Finding the strain along [0001] under uniaxial stress at which CoNiTe2 (P-3m1) attains a chosen transverse strain

This section concerns the strain along [0001] under uniaxial stress needed for the transverse strain of CoNiTe2 (P-3m1) to reach 0.258 %, within a tolerance of 0.060 %. I ran PBE calculations in VASP at successive settings. Calculations can be carried out only at the following settings: -2, -1, +1 and +2 %.

The initial calculation at +2 % resulted in -0.589 %.

Given that a crystal that is stretched in one direction usually shrinks across it, and that the value so far was too low, the appropriate next setting was +1 %. At this setting I found -0.295 %.

The last two runs, joined by a straight line, point to about -0.9 %. At -1 %, the closest available setting, I obtained 0.297 %.

This is close enough to 0.258 % to fall within the tolerance, so no further runs were needed.

For reference, I give every run in the following table, in the order in which it was performed.

```json
[
  {"strain (%)": 2, "transverse strain (%)": -0.589},
  {"strain (%)": 1, "transverse strain (%)": -0.295},
  {"strain (%)": -1, "transverse strain (%)": 0.297}
]
```